**Biaxial strain in the (10-10) plane as a handle on the volume per atom of BaO (NiAs type)**

We look for the biaxial strain in the (10-10) plane at which BaO (NiAs type) has a volume per atom of 19.64 Å³, within 0.03 Å³, using PBEsol in VASP. Only the settings -3, -2, -1 and 0 % are available for runs.

At 0 %, the first result is 19.86 Å³. The value so far is too high. Since stretching a crystal usually gives it more volume, the next run uses -2 %, which gives 19.44 Å³. A straight line through the two latest results hits the target at about -1.0 %. The closest setting is -1 %, with a result of 19.65 Å³. The result lies within the tolerance, and the search is done after three runs.